Goal: the strain along [001] under uniaxial stress at which the density of TiAlRu2 (P4/mmm) reaches 8.338 g/cm³, within 0.006 g/cm³. Calculations use PBEsol in the unnamed code. The choice is limited to 0, +1, +2 and +3 %. Runs at other settings are not possible.

First setting +3 %. The value comes out as 8.298 g/cm³. Stretching a crystal usually lowers its density. The value so far is too low. So +2 % is tried next. It gives 8.336 g/cm³. The target was 8.338 g/cm³. This result is within the tolerance. No further runs are needed.